For Ge3Sn3N8 (P-6), we search for the share of Sn replaced by Si that gives a mean nearest-neighbour distance of 1.762 Å, within 0.007 Å. Each run uses PBEsol in VASP. Only 0, 33.3, 66.7 and 100 % are available as settings for the runs.

Our first run uses 66.7 % and returns 1.798 Å.

Since the value is too high and one point gives no direction, we add a run at 0 %, which yields 1.897 Å.

From the last two runs, a linear estimate gives about 91 %. The nearest setting we can use is 100 %, and it gives 1.766 Å.

With this result inside the tolerance, the search is complete.